Calculations with PBEsol in GPAW are used to determine the biaxial strain in the (001) plane at which Ba2TiSnO6 (P4/mmm) attains a minimum direct gap of 1.967 eV, to within 0.008 eV. Only the settings -1.5, 0, +1.5 and +3 % are open to calculation, which means that the value in question has to be located within this fixed set.

A first calculation at 0 % yields 2.089 eV. The result exceeds the target. With only one run it is not yet known which way the setting should change, so a second run follows at -1.5 %, and it yields 2.129 eV. As the result has moved away from the target, the search turns back to +3 %, on the other side, where the result is 1.966 eV. This meets the target 1.967 eV within the tolerance, which concludes the search after three runs. An interpolation between the runs places the point of exactly 1.967 eV at about +2.98 %.